## Pressure as a control on the Fermi velocity of Fe3Pt (Cu3Au type)

The question here concerns Fe3Pt (Cu3Au type): for what pressure is its Fermi velocity equal to 2.999 ×10⁵ m/s, within 0.004 ×10⁵ m/s? I address it with PBE, as implemented in VASP 6.6.1. Calculations are available only at the following settings: 0, 3, 6, 9 and 12 GPa.

A first calculation at 0 GPa yields 2.929 ×10⁵ m/s.

I began at one end of the range of settings, and the result there was too low. All remaining candidates lie on the opposite side, so the second run uses 3 GPa. It gives 2.968 ×10⁵ m/s.

The straight line through the previous two results meets the target near 5.4 GPa. I chose 6 GPa as the closest setting and obtained 2.997 ×10⁵ m/s.

This meets the target of 2.999 ×10⁵ m/s within the tolerance, which concludes the search.